This search looked for a crystal among 11 sheets that contain bromine whose band gap was 3.15 eV to within 0.10 eV. Each candidate was calculated separately with PBE in Quantum ESPRESSO.

For each candidate, mean nearest-neighbour distance was available from earlier calculations and is shown here.

| candidate | mean nearest-neighbour distance (Å) |
|---|---|
| WBrN | 2.256 |
| TaInPBr | 2.573 |
| BiSbBr6 | 2.857 |
| LiAlBr4 | 2.538 |
| BiSBr | 2.854 |
| Bi2I3Br2Cl | 2.924 |
| VCrBr2O2 | 2.153 |
| CrBrO | 2.157 |
| As2I3Br2Cl | 2.682 |
| InBr | 3.027 |
| BrO3 | 1.715 |

Among sheets that contain bromine, a larger mean nearest-neighbour distance had mostly gone with a larger band gap in earlier results, and the choice was guided by this. The first calculation, for BrO3, gave 0.90 eV. The result was below the target, so the next candidate had a larger mean nearest-neighbour distance. This was LiAlBr4 (2.538 Å), which gave 3.19 eV. The search ended with LiAlBr4, which gave 3.19 eV and met the target of 3.15 eV.